### Exercise: screening crystals of space group P-4m2 for a chosen maximum atomic spin moment

The task is to find, among 9 crystals of space group P-4m2, a crystal whose maximum atomic spin moment is 6.6 μB within 0.1 μB. I run PBE in VASP 6.6.1 for one candidate after another.

Before starting, I list the mean nearest-neighbour distance of the candidates, which earlier calculations have already provided.

```
candidate	mean nearest-neighbour distance (Å)
MnFeNi4Pt2	2.5950
LiNd2AgP4	2.6992
VMnFe2Co2Si2	2.4231
RbGaCuN2	2.2433
Mn3IrO	2.1093
Cd2Co3Cu3N2	2.1014
CdCo3O4	1.9942
EuLu3Cd2Hg2	3.1909
Fe2Ni3Pt3	2.6065
```

Earlier results for crystals of space group P-4m2 show that those with a larger mean nearest-neighbour distance mostly have a larger maximum atomic spin moment. I use this to choose the next candidate.

I start with Mn3IrO. The calculation gives 3.6 μB. Since the value is too low, I move to LiNd2AgP4, whose mean nearest-neighbour distance is larger at 2.6992 Å. The result is 2.9 μB. With LiNd2AgP4 I am further from the target than before, against the rule of thumb. Mean nearest-neighbour distance is not all that matters here, and I keep searching. Since the value is too low, I move to EuLu3Cd2Hg2, whose mean nearest-neighbour distance is larger at 3.1909 Å. The result is 6.6 μB. That fits 6.6 μB within the tolerance, and the search ends after three runs.